We looked for a crystal among 13 crystals of space group Amm2 that contain fluorine whose band gap is 3.873 eV, with a tolerance of 0.200 eV. Each candidate was calculated in turn with PBEsol in VASP.

For each candidate, the volume per atom is known from previous calculations:

```
candidate  volume per atom (Å³)
NbAlF8                     14.2
Mg4H7F                     10.2
Ag2BrF                     18.8
Na2AlGaF8                  12.6
ScNbF8                     11.9
NbSe2F                     26.6
TaTlF8                     13.7
TlSbF8                     13.8
RbAgB2F8                   15.6
Mg3CdF8                    12.0
SnPbPF                     22.3
Mg3CdH6F2                  10.9
VTlF8                      13.5
```

Among crystals of space group Amm2 that contain fluorine, earlier results show that a smaller band gap is mostly found where the volume per atom is larger. This guided our choice.

The first candidate is TaTlF8, and its band gap comes out as 1.585 eV. This is lower than we want, so we went to Mg4H7F, whose volume per atom of 10.2 Å³ is smaller. We get 3.743 eV. So this is the crystal we were looking for.